**Finding among films with (111) faces a crystal with a given surface energy**

The target is a surface energy of 1.737 J/m², within 0.050 J/m², and the candidates are 8 films with (111) faces. Calculations with CHGNet 0.3.0 in the chgnet package are run for one candidate after another. Before the search begins, the mean nearest-neighbour distance of each candidate is taken from earlier calculations and listed in the table that follows.

| candidate | crystal structure | film | mean nearest-neighbour distance (Å) |
|---|---|---|---|
| Cu2O(111) | Pn-3m | 7.5 Å | 1.83 |
| ScPt3(111) | Cu3Au type | 6.9 Å | 2.79 |
| YSn3(111) | Cu3Au type | 8.0 Å | 3.24 |
| FeNi3(111) | Cu3Au type | 6.0 Å | 2.48 |
| MgAg3(111) | Cu3Au type | 4.8 Å | 2.87 |
| Mo(111) | bcc | 7.3 Å | 2.59 |
| Cs2PtI6(111) | Fm-3m | 19.5 Å | 3.02 |
| Ni3Sn(111) | Cu3Au type | 4.2 Å | 2.47 |

In earlier results for films with (111) faces, the surface energy mostly falls as the mean nearest-neighbour distance rises, so that a larger mean nearest-neighbour distance goes with a lower surface energy. The candidates are chosen accordingly.

The first candidate is Mo(111), with a calculated surface energy of 2.421 J/m². To bring the value down, the next candidate should have a larger mean nearest-neighbour distance. The choice is Cs2PtI6(111), at 3.02 Å, which gives 0.021 J/m². The last two results, joined by a straight line, meet the target at a mean nearest-neighbour distance of about 2.71 Å. Of the remaining crystals, ScPt3(111) (2.79 Å) is closest. It gives 0.965 J/m². The search over three runs did not find the crystal it was looking for. Based on the guiding rule and the values obtained, its mean nearest-neighbour distance should lie between 2.59 Å and 2.79 Å. No untried candidate falls in this window. The value closest to the aim was 2.421 J/m², for Mo(111).